## Selecting a crystal with a set maximum zone-centre phonon frequency without LO shift from crystals that contain strontium

Task: find which of 14 crystals that contain strontium has a maximum zone-centre phonon frequency without LO shift of 541 cm⁻¹, within 30 cm⁻¹. The maximum zone-centre phonon frequency without LO shift is calculated for one candidate at a time with PET-MAD-S 1.6 in UPET 0.3.1.

The following mean nearest-neighbour distances come from earlier calculations on the candidates.

```
candidate,mean nearest-neighbour distance (Å)
SrPd2 (cubic Laves),2.9377
SrAl2Ga2 (Imm2),2.7435
SrCd4Ir (Pmma),2.8097
SrCdF4 (P4/nmm),2.4008
Sr3Mo2O9 (R-3c),2.0423
SrAlGeH (P3m1),2.1212
SrHgF3 (R3c),2.4308
SrAlS2F (P4/mmm),2.3395
SrYIr4C4 (F222),2.1611
SrMgCl4 (R-3m),2.6880
Sr2ZnN2 (I4/mmm),2.1083
SrInN (P4_2/mmc),2.3380
SrAl2GaSi (P-3m1),2.6887
SrBi2O6 (P-31m),2.1623
```

Earlier results for crystals that contain strontium indicate that those with a larger mean nearest-neighbour distance mostly have a lower maximum zone-centre phonon frequency without LO shift, and the search uses this.

Starting with SrYIr4C4, the result is 756 cm⁻¹.

Next, with a larger mean nearest-neighbour distance: SrCdF4 (2.4008 Å), giving 393 cm⁻¹.

A straight line through the last two results puts the target at a mean nearest-neighbour distance of about 2.3031 Å. Of the remaining candidates, SrInN comes nearest (2.3380 Å) and gives 560 cm⁻¹.

This crystal is the match, found after three runs.